So here's the problem: of 10 crystals that contain carbon, which one has an elastic constant C11 of 248.1 GPa, to within 10.0 GPa? We'll compute the elastic constant C11 one candidate at a time, with MACE-MPA-0 in MACE. Each candidate's formation energy is already known from earlier calculations, and the table shows them.

| candidate | structure | formation energy (eV/atom) |
|---|---|---|
| Hf3C2N | I4/mmm | −1.35 |
| Zr5C2N3 | R-3m | −1.45 |
| Nb2VCN2 | I4mm | −0.78 |
| ZrTaCN | P3m1 | −1.08 |
| ZrGeC2 | R3m | 0.33 |
| GeC | wurtzite | 0.38 |
| TiCdCo6C2 | P4/mmm | −0.08 |
| Ti7NbC4 | R3m | −0.66 |
| V3WC4 | Pm-3m | −0.31 |
| Ti3V3Al2C4 | P3m1 | −0.68 |

Earlier results for crystals that contain carbon show that those with a higher formation energy mostly have a lower elastic constant C11. That gives us a way to choose the next candidate.

For the first run we take Zr5C2N3 and get 478.8 GPa.

The result is above the target, so we pick a crystal with a higher formation energy, namely Ti7NbC4 at −0.66 eV/atom, and get 252.6 GPa.

This result falls within the tolerance, which makes this crystal the one being looked for.